### Setting the surface energy of NiPd (WC type) by adjusting the thickness of a film with (11-20) faces

This page records a search for the thickness of a film with (11-20) faces at which the surface energy of NiPd (WC type) comes to 1.568 J/m², with a tolerance of 0.006 J/m². All runs use PBE in Quantum ESPRESSO. Only the settings 4.1, 5.4, 6.8 and 8.1 Å are available for runs.

At 5.4 Å, the first value obtained is 1.618 J/m². The value is too high, but one run alone does not tell us which way to move. A second run at 6.8 Å gives 1.579 J/m².

Right direction, not far enough: the next run goes on to 8.1 Å and gives 1.564 J/m². That is close enough to the target of 1.568 J/m², and the search stops after three runs.